The question was at which share of Si replaced by Ge the lattice parameter a of Si (diamond) reached 5.6129 Å, within 0.0100 Å. We answered it with r2SCAN calculations in VASP 6.6.1. We could run the calculations at 0, 25, 62.5, 75 and 100 % and at no other settings.

We started at 25 %. The result was 5.4903 Å.
This was too low. With one run only, the direction was unknown. A run at 75 % gave 5.6068 Å.
That met the tolerance. The search was over after two runs.